# Target volume per atom for Si3Ge (Cm): search over strain along [100] under uniaxial stress

The aim is to find the strain along [100] under uniaxial stress at which the volume per atom of Si3Ge (Cm) reaches 20.78 Å³, within 0.02 Å³. This is determined by calculations with PBEsol in GPAW 26.7.0. Runs can be performed at -1.5, -0.75, 0, +0.75 and +1.5 %, and at no other setting.

A first calculation at −0.75 % gives 20.68 Å³.

It is known that stretching a crystal usually gives it more volume. As the value was too low, the search moved to 0 %, and the result was 20.77 Å³.

This is within the tolerance, and the search was stopped after two runs.